Setting the band gap of SiS2 (I-42d) by adjusting the thickness of a film with (110) faces

To find the thickness of a film with (110) faces at which the band gap of SiS2 (I-42d) comes to 2.344 eV (within 0.006 eV), I ran PBE calculations in GPAW. The available runs are at 7.6, 9.5, 11.4 and 13.4 Å, and computing at any other setting was not possible.

At 13.4 Å, the first calculation comes out at 2.463 eV. With the first run at the end of the range already too high, the search could only move one way. Running 11.4 Å gave 2.460 eV. Since the change was in the right direction but too small, 7.6 Å comes next, with 2.347 eV. Close enough: the result is within tolerance, and three runs were needed in total.